### A target elastic constant C33 among crystals that contain cadmium

This search goes through 15 crystals that contain cadmium for an elastic constant C33 of 61 GPa, within 2 GPa. PET-OMAD-S calculations in UPET treat one candidate at a time.

Earlier calculations give the volume per atom of each candidate:

| candidate | structure | volume per atom (Å³) |
|---|---|---|
| MgCd2Se3 | P3m1 | 27.5 |
| Cd4HgSeS4 | I-4m2 | 25.5 |
| Cd2Pb3Te2S3 | R3m | 26.0 |
| Zn2CdTe3 | P3m1 | 30.0 |
| Cd3SnS4 | P4/mmm | 20.6 |
| MgCd3Te4 | P-4m2 | 34.0 |
| Cd2TeSe | I-42d | 31.1 |
| Sr2CdHg4Sn | R-3m | 25.4 |
| CdAg2SiSe4 | I-42m | 25.0 |
| Na2CdSnTe4 | I-42m | 29.7 |
| Li2Cd5 | P4/mbm | 19.9 |
| Zn2CdSe3 | I-4m2 | 24.2 |
| Cd5Te2SeS2 | I-4m2 | 29.0 |
| CdS | wurtzite | 24.8 |
| InCd2AgSe4 | I-42m | 27.7 |

The choice is guided by earlier results for crystals that contain cadmium: where the volume per atom is larger, the elastic constant C33 is mostly lower.

MgCd3Te4 comes first. Its elastic constant C33 is 48 GPa. The last result is too low. A smaller volume per atom points to Cd2TeSe (31.1 Å³), which gives 55 GPa. The last two results, joined by a straight line, reach the target at a volume per atom of about 28.6 Å³. Of those left, Cd5Te2SeS2 (29.0 Å³) is closest. It gives 59 GPa. The result lies within the tolerance, so this is the crystal being sought.